Searching crystals that contain tellurium for a given effective hole mass

This section searches 9 crystals that contain tellurium for an effective hole mass of 0.23 mₑ, with a tolerance of 0.02 mₑ. We compute the effective hole mass of one candidate after another with GLLB-SC in GPAW. The geometries rest on PBE, with which we relax each crystal before the calculations reported here.

Earlier calculations give the band gap of each candidate, as the following table lists.

| candidate | band gap (eV) |
|---|---|
| MgZnTe2 (P-4m2) | 2.5 |
| Zn2Cd4Te3Se3 (Cm) | 1.1 |
| ZnCdHgTe3 (Imm2) | 0.5 |
| Mg4Te2SeS (Imm2) | 2.6 |
| BaMgTeSe (R3m) | 3.4 |
| Mg3Te2Se (P6_3mc) | 3.9 |
| Zn6Te4SeS (C222) | 1.7 |
| KNaTe2H2 (Pm) | 4.5 |
| TiTl2CdTe4 (I-42m) | 1.9 |

Earlier calculations on crystals that contain tellurium reveal a trend: the crystals with a larger band gap mostly show a larger effective hole mass as well. The search follows this trend.

1. We take Mg3Te2Se first and obtain an effective hole mass of 0.72 mₑ.
2. We are above the target and move to Zn2Cd4Te3Se3, whose band gap of 1.1 eV is smaller. This gives 0.23 mₑ.

This is the crystal the search looks for, and the search ends after two runs.